# Finding the pressure that gives ZrRuP (Pnma) a target shortest interatomic distance

At which pressure does the shortest interatomic distance of ZrRuP (Pnma) reach 2.373 Å, within 0.002 Å? Calculations with PBEsol in the unnamed code answer this. Calculations are available only at the following settings: -2, -1, 0, 0.3, 0.7, 1.5, 3, 5, 7.5 and 10 GPa.

We start at 0.3 GPa and obtain 2.385 Å.

So far the result is too high. It is known that pressure usually brings the atoms closer together. The search therefore continues with 7.5 GPa and obtains 2.365 Å.

Drawing a straight line through the last two results puts the target near 4.62 GPa. At the nearest setting, 5 GPa, the result is 2.372 Å.

The search is complete, since the result now meets the target of 2.373 Å within the tolerance. It used three runs.